## Which of the crystals of space group Pmmm reaches a target density

The question is which of 10 crystals of space group Pmmm has a density of 11.59 g/cm³, within 0.30 g/cm³. To answer it, the density is calculated with LDA in SIESTA, one candidate after the other.

For every candidate, the mean atomic mass is known in advance and given below.

| candidate | mean atomic mass (u) |
|---|---|
| Al3CoRu2 | 57 |
| HfTi3Si4 | 54 |
| RbMgHBr2 | 54 |
| Fe2PdPt | 103 |
| TaAlCoRu | 92 |
| NaZnHI2 | 69 |
| NaZnHCl2 | 32 |
| Cu2SeI2 | 92 |
| Ti3NbSi4 | 44 |
| NaZnHBr2 | 50 |

Within crystals of space group Pmmm, those with a higher mean atomic mass have mostly shown a higher density in earlier results, and this guides the search.

First in line is Al3CoRu2, with a calculated value of 7.65 g/cm³. This is too low, so a crystal with a higher mean atomic mass is tried next: TaAlCoRu, whose mean atomic mass is 92 u. It gives 11.46 g/cm³. With this result, the search has found its crystal after two runs.